Our question: at what pressure does the volume per atom of RbIO4 (F-43m) reach 20.065 Å³, within 0.200 Å³? We answer it with MACE-MPA-0 calculations in MACE 0.3.16. Keep in mind that we cannot pick any setting we like. Runs exist for 0, 1.5, 3 and 6 GPa and nothing else.

We begin with a run at 0 GPa. It returns 24.875 Å³. We are too high at the moment. Recall that pressure lowers the volume per atom. This points us to 3 GPa, which gives 21.709 Å³.

From a straight line through the last two results, we expect the target near 4.6 GPa. The nearest setting on offer is 6 GPa. There we get 20.093 Å³. That is within the tolerance, so the search ends.